For InSe (P6_3/mmc), we search for the biaxial strain in the (0001) plane that gives a minimum direct gap of 0.657 eV, within 0.040 eV, using r2SCAN+D3(BJ) as implemented in GPAW 26.7.0. We compute this quantity only at -2, -1, 0, +1 and +2 %.

At -2 %, the calculation yields 1.248 eV. Because the first run sits at an extreme setting and its value exceeds the target, every remaining candidate lies on one side. The next run uses 0 % and yields 0.861 eV. A straight line through the last two runs reaches the target at about +1.1 %. The nearest available setting, +1 %, gives 0.669 eV. With this value inside the tolerance around the target of 0.657 eV, the search concludes.